This search looks for the pressure that gives ThB12 (Fm-3m) a minimum optical phonon frequency of 256.4 cm⁻¹, with a tolerance of 0.7 cm⁻¹. All runs use PBEsol in the unnamed code. Runs are available only at 0, 2.5, 5 and 10 GPa.

The first run, at 0 GPa, gives 252.5 cm⁻¹.

The starting setting lay at the limit of the range, and its value was below the target. All remaining candidates lay on one side of it. 2.5 GPa was tried next and gave 256.4 cm⁻¹. This lies within the tolerance of the target, so the search ends.